The target is a minimum direct gap of 2.2 eV, within 0.2 eV, among 13 crystals of space group P6_3mc. Calculations with PBE in VASP were done for one candidate at a time. Before these calculations, the structures were relaxed using a different method, PBEsol. The mean atomic mass was already available for all the candidates and is listed below.

| candidate | mean atomic mass (u) |
|---|---|
| HfSiO4 | 45.1 |
| ZnS | 48.7 |
| MgTe | 76.0 |
| ZrSiO4 | 30.6 |
| Zn3CdTe4 | 102.4 |
| MgZnCdTe3 | 97.5 |
| SiCO4 | 17.3 |
| CdTe | 120.0 |
| SiGe3 | 61.5 |
| TiSiC2 | 25.0 |
| ZnTe | 96.5 |
| Mg2Ti3O8 | 24.6 |
| SnSiO4 | 35.1 |

Previous results indicate that, for crystals of space group P6_3mc, those with a higher mean atomic mass tend to have a smaller minimum direct gap. I used this to select the candidates.

The calculation for SnSiO4, the first candidate, gives 3.0 eV. As this is too high, a crystal with a higher mean atomic mass was needed, and ZnS, at 48.7 u, gives 2.3 eV. This is close enough to 2.2 eV to meet the tolerance, so this crystal is the one that was wanted.